The aim is to locate the biaxial strain in the (0001) plane for which the band gap of Hf3Ge3N8 (P-6) comes to 1.867 eV within 0.009 eV, using r2SCAN in VASP. Only -3, -2, -1 and 0 % are available as settings for the runs.

Starting at −1 %, the calculation yields 2.027 eV. That is higher than wanted. To find out in which direction to move, a second run was done at 0 %, with the result 2.042 eV. Since the value moved away from the target, −2 % on the opposite side comes next and gives 1.969 eV. The change was in the right direction, though not enough of it, so the next run continues to −3 %. The result is 1.867 eV. This is close enough to the target of 1.867 eV, and the search ends after four runs.

All of the runs mentioned so far are collected below, in the order in which they were made.

```
strain (%)  band gap (eV)
−1                  2.027
0                   2.042
−2                  1.969
−3                  1.867
```